Search for a given density among crystals of space group P6_3/mmc that contain oxygen

Calculations with PBE in VASP 6.6.1, done one candidate at a time, are used to find which of 10 crystals of space group P6_3/mmc that contain oxygen has a density of 5.641 g/cm³ within 0.200 g/cm³. Known values of mean atomic mass for all candidates are listed below.

```
candidate,mean atomic mass (u)
LaGaO3,51.3
HgBiO2,110.4
BaZrO3,55.3
Mg2GaInO5,34.8
InFeO3,43.7
ScZn4InO7,41.0
GaInO2,54.1
InHgO2,86.9
Li2CO3,12.3
BaSrMn2O6,43.1
```

Among crystals of space group P6_3/mmc that contain oxygen, a higher mean atomic mass has mostly gone with a higher density in earlier results, and the search uses this to choose.

Starting with ScZn4InO7 gives 5.297 g/cm³. Since the result falls short of the target, InFeO3 follows, its mean atomic mass being higher at 43.7 u. The result is 5.974 g/cm³. Too high a value calls for a lower mean atomic mass. The candidate BaSrMn2O6, with 43.1 u, is calculated next and gives 5.648 g/cm³. Here the crystal that was looked for is found, and no further candidates are needed.